# Transverse speed of sound of CaO (rock salt) as a function of share of Ca replaced by Zn

To locate the share of Ca replaced by Zn that brings the transverse speed of sound of CaO (rock salt) to 3.2 km/s (tolerance 0.1 km/s), we carried out a series of PBEsol calculations with Quantum ESPRESSO. Calculations are available only at the following settings: 0, 25, 75 and 100 %.

The first setting, 0 %, gives a value of 4.8 km/s.

A value above the target at the limiting setting restricted the search to the settings on the opposite side. Accordingly, 25 % was chosen for the second run, and it gave 4.4 km/s.

Since the last step was in the correct direction but insufficient, we continued to 75 %, which gives 3.7 km/s.

The previous change moved the value toward the target without reaching it. Proceeding further, to 100 %, yields 3.2 km/s.

With the target of 3.2 km/s reproduced within the tolerance, the search is complete.